# Picking out one of the crystals of space group C2/m by its maximum zone-centre phonon frequency without LO shift

Here 12 crystals of space group C2/m are screened for a maximum zone-centre phonon frequency without LO shift of 292 cm⁻¹, with a tolerance of 30 cm⁻¹, by calculating one candidate after the other with MACE-MPA-0 in MACE 0.3.16. For each candidate, the volume per atom is known from previous calculations and is shown below.

```
candidate   volume per atom (Å³)
TaMo7                     16.000
Al5Cu                     15.558
W6C5                      11.226
LiAg3Cl4                  21.144
Zn2BeHg2O5                13.327
TaWC                      13.129
CoRuSi4                   13.863
Mg6ZnCdO8                 10.215
Mo6C5                     11.445
ZrSiO4                    12.512
Sr2LaTaAs4                26.708
CdCu2SnO4                 14.747
```

The choice of candidates is guided by earlier results for crystals of space group C2/m, in which a larger volume per atom has mostly gone together with a lower maximum zone-centre phonon frequency without LO shift.

For the first candidate, ZrSiO4, the calculated maximum zone-centre phonon frequency without LO shift is 1004 cm⁻¹. That is too high, so the next candidate should have a volume per atom that is larger: Sr2LaTaAs4, with 26.708 Å³. It gives 176 cm⁻¹. As the result lies below the target, the search continues with TaMo7, where the volume per atom is smaller at 16.000 Å³, and obtains 244 cm⁻¹. The value falls short, so the next choice is Al5Cu, whose volume per atom of 15.558 Å³ is smaller. Its result is 297 cm⁻¹. This is the one we were after, which ends the search after four runs.